My aim in this section is to find the strain along [100] under uniaxial stress at which HfTi5N6 (C2/m) attains a mean nearest-neighbour distance of 2.093 Å, to within 0.001 Å. The calculations were done with PBEsol, using VASP. The available data are limited to the settings -1.6, -0.8, 0, +0.8 and +1.6 %.

A first calculation at 0 % yields 2.090 Å.

It is known that stretching a crystal usually moves its atoms apart. With the current value too low, this points me towards +1.6 %, where the result is 2.095 Å.

A linear estimate from the last two results places the target near +0.96 %. I therefore ran at +0.8 %, the closest setting available, which gives 2.093 Å.

This lies within the tolerance of the target, so I end the search here, after three runs.

All of the runs discussed so far appear in the table that follows, in the order in which I performed them.

```
strain (%)  mean nearest-neighbour distance (Å)
0                                         2.090
1.6                                       2.095
0.8                                       2.093
```